We look for a crystal with a minimum direct gap of 0.4 eV, within 0.1 eV, among 13 crystals of 5 elements, calculating one candidate after another with PBEsol in VASP 6.6.1. Earlier calculations already give the mean nearest-neighbour distance of each candidate, as the table below shows.

```
candidate     structure  mean nearest-neighbour distance (Å)
Na2InH4IO4       P4/nmm                                1.447
SrLi2TaNbO7        Cmmm                                2.028
KLaZrTiO6         F-43m                                2.131
CdAgHCO3          P-6m2                                1.617
BaSr2TiCrO8         R3m                                1.895
BaCaWMoO8           I-4                                1.918
Na2InH4O4F       P4/nmm                                1.366
LaY3Si6N8O6          Cm                                1.801
ZnGa2In2CdO8         Pm                                2.007
SrHfSnPbO6       P4/mmm                                2.205
ScAlGa2In2N6         Cm                                1.973
NaLiTaNbSe6          R3                                2.522
Mg4Zr2SiGeN8         P1                                1.928
```

For crystals of 5 elements, past results indicate that the mean nearest-neighbour distance and the minimum direct gap tend to move in opposite directions. A larger mean nearest-neighbour distance therefore points to a smaller minimum direct gap, which informs the next choice.

For CdAgHCO3, the first crystal calculated, the minimum direct gap is 2.1 eV.

Too high, so we turn to a larger mean nearest-neighbour distance, choosing KLaZrTiO6 (2.131 Å), which gives 2.3 eV.

Here the rule of thumb fails: the value for KLaZrTiO6 moves away from the target, so the mean nearest-neighbour distance cannot be all that matters. The search carries on. Since the value is above the target, a crystal with a larger mean nearest-neighbour distance comes next. NaLiTaNbSe6, whose mean nearest-neighbour distance is 2.522 Å, yields 0.4 eV.

This crystal is the one the search set out to find.